# Finding the pressure that gives WSe2 (R3m) the band gap I want

The aim is to locate the pressure for which the band gap of WSe2 (R3m) comes to 0.723 eV within 0.008 eV, using PBE+D3(BJ) in GPAW. The calculations can only be done at 0, 1, 2 and 3 GPa, not at values in between.

At 2 GPa, the first result is 0.769 eV.
That is higher than wanted. To find out in which direction to move, a second run was done at 1 GPa, with the result 0.823 eV.
Following a linear estimate based on the last two runs, the target lies near 2.9 GPa. The nearest available choice, 3 GPa, gives 0.723 eV.
The result is within the tolerance, which ends the search after three runs.

All of the runs mentioned so far are collected below, in the order in which they were made.

```
pressure (GPa),band gap (eV)
2,0.769
1,0.823
3,0.723
```